Target effective electron mass within crystals that contain zirconium: candidate search

Which of 8 crystals that contain zirconium has an effective electron mass of 0.63 mₑ, within 0.01 mₑ? Candidates are calculated one after another with BLYP in SIESTA. The crystal structures were relaxed with PBEsol before these calculations. Earlier calculations give the following values of band gap for the candidates.

| candidate | structure | band gap (eV) |
|---|---|---|
| KLaZr2O6 | Amm2 | 3.23 |
| CaSc2ZrO6 | R32 | 3.23 |
| ZrWN2O2 | C2/m | 1.13 |
| ZrHfW2N4O4 | Cm | 1.12 |
| BaZrAl2O6 | P4/mmm | 1.76 |
| ZrTiO4 | P2/c | 2.80 |
| SrZr2PbO6 | Amm2 | 3.34 |
| ZrSiC2 | P6_3mc | 0.92 |

For crystals that contain zirconium, earlier calculations indicate that the effective electron mass is mostly larger where the band gap is larger. Candidates are selected with this in mind.

An effective electron mass of 0.69 mₑ is obtained for ZrTiO4, the first candidate. The result is too high. BaZrAl2O6, whose band gap is smaller at 1.76 eV, follows and gives 0.63 mₑ. With two runs made in total, this crystal is identified as the one sought.